The task is to find, among 11 crystals that contain selenium, a crystal whose density is 6.36 g/cm³, within 0.20 g/cm³. Each candidate is calculated in turn with LDA as implemented in SIESTA 5.4.2. As a guide, the known values of the mean atomic mass are listed below for each candidate.

| candidate | structure | mean atomic mass (u) |
|---|---|---|
| Mg5TeSe2S2 | R3m | 47 |
| MoSeS | R3m | 69 |
| SrSe2 | I4/mmm | 82 |
| KNbSe3 | cubic perovskite | 74 |
| BiSbTe2Se | C2/m | 133 |
| Cd5TeSe2S2 | R3m | 91 |
| Sc8TeSe3 | P3m1 | 60 |
| W4TeSe5S2 | P3m1 | 110 |
| MgZn2TeSe2 | Cmc2_1 | 73 |
| WMo3Te7Se | P3m1 | 120 |
| PbSe | rock salt | 143 |

Among crystals that contain selenium, a higher mean atomic mass has mostly gone together with a higher density in earlier results, and the choice of candidates is guided by this.

The first candidate is PbSe, with a density of 8.42 g/cm³.

This is too high, so a crystal with a lower mean atomic mass comes next: W4TeSe5S2, whose mean atomic mass is 110 u. It gives 9.39 g/cm³.

Against the expected trend, W4TeSe5S2 moves the result away from the target, which shows that the mean atomic mass is not all that counts. We continue the search. Since the result is too high, the next candidate should have a lower mean atomic mass. We choose MoSeS, with 69 u, and obtain 6.27 g/cm³.

This crystal matches the target of 6.36 g/cm³ within the tolerance and is the one that was looked for.